We look for a band gap of 5.8 eV, to within 0.2 eV, among 13 crystals that contain barium, calculating the candidates one by one with HSE06@PBE in GPAW 26.7.0. Before these calculations, the structures were relaxed with a different method, PBEsol.

The table below lists the known mean atomic mass of each candidate.

| candidate | structure | mean atomic mass (u) |
|---|---|---|
| BaSrHf2O6 | I-42m | 67.79 |
| Ba4Cl5F3 | Pm | 65.30 |
| BaHgF4 | R-3m | 68.99 |
| Ba2LiReO6 | Fm-3m | 56.38 |
| Ba2ZrPbO6 | I4/m | 66.91 |
| Ba2NbInO6 | P4/mmm | 57.84 |
| BaZrSeO2 | P4/mmm | 67.90 |
| BaZnO2 | P3_121 | 58.68 |
| BaMoO4 | I4_1/a | 49.55 |
| BaBeTe2 | R-3m | 100.39 |
| BaSrZr2O6 | P4/mmm | 50.34 |
| Ba3CdF8 | Pm-3m | 56.37 |
| BaIn2P2 | P6_3/mmc | 85.78 |

Previous results for crystals that contain barium point to a simple trend, in which those with a higher mean atomic mass mostly have a smaller band gap. The choice of candidates follows this trend. BaBeTe2 goes first, with a band gap of 1.2 eV. Too low, so we move to a lower mean atomic mass and try Ba2ZrPbO6 (66.91 u). Its result is 3.8 eV. That is too low, so next comes a crystal with a lower mean atomic mass: BaSrZr2O6, whose mean atomic mass is 50.34 u. It gives 5.1 eV. To bring the result up, we choose BaMoO4, whose mean atomic mass is lower at 49.55 u. The calculation gives 5.9 eV. The value agrees with the target within the tolerance, and the search is complete after four runs.